**Which biaxial strain in the (001) plane puts the minimum direct gap of ZrSi2GeO8 (C2/m) where we want it**

We want the biaxial strain in the (001) plane at which ZrSi2GeO8 (C2/m) has a minimum direct gap of 2.66 eV, give or take 0.01 eV. The runs below use PBEsol in CP2K 2026.2. For this one, runs can be done at 0, +0.8, +1.6 and +2.4 % and nowhere in between.

I started at 0 %, which gives 2.78 eV. Too high on the first try, and that try was already at one end of the range. So the remaining candidates all lie on one side, and the next run uses +1.6 %, giving 2.66 eV. This is within tolerance. The answer is +1.6 %, giving 2.66 eV, found after two runs.